The aim is to find the strain along [110] under uniaxial stress at which CsSnBr3 (cubic perovskite) has a transverse strain of 0.338 %, to within 0.070 %. Calculations use PET-OMat-S in UPET 0.3.1. The setting can take the values -2, -1, +1 and +2 %, and runs at intermediate settings are not possible.

A first run at −2 % yields 0.732 %.

The value so far is too high. Since a crystal that is stretched in one direction usually shrinks across it, the next run moves to −1 %. It gives 0.367 %. With this, the target is met and the search is complete.